At which strain along [0001] under uniaxial stress does VCo2MoP4 (P-6m2) reach a volume per atom of 12.42 Å³, within 0.01 Å³? We answer that by running LDA calculations in GPAW 26.7.0. The runs are limited to -1.5, 0, +1.5 and +3 %, with nothing in between.

We start at 0 % and get 12.36 Å³. We know that stretching a crystal usually gives it more volume. With the current value too low, the sensible next step is +3 %, and that gives 12.48 Å³. The linear estimate from the last two runs puts the target at about +1.5 %. At +1.5 %, the nearest option, we get 12.42 Å³. This is close enough to 12.42 Å³, within the tolerance, so the search is done after three runs.

The table below lists every run described so far, in the order it was made.

| strain (%) | volume per atom (Å³) |
|---|---|
| 0 | 12.36 |
| 3 | 12.48 |
| 1.5 | 12.42 |